LiPd (CsCl type): finding the thickness of a film with (110) faces that gives a wanted density of states near the Fermi level

The aim here is to find the thickness of a film with (110) faces at which LiPd (CsCl type) has a density of states near the Fermi level of 0.383 states/eV per atom, to within 0.004 states/eV per atom. The runs were done with PBEsol in FLEUR MaX-R8.1. Calculations are available only at the following settings: 4.2, 6.2, 8.3 and 10.4 Å.

A first calculation at 8.3 Å yields 0.373 states/eV per atom. This falls short of the target, but a single run cannot tell which way to go. A second run at 6.2 Å gives 0.382 states/eV per atom. That is close enough to the target of 0.383 states/eV per atom, and the search ends.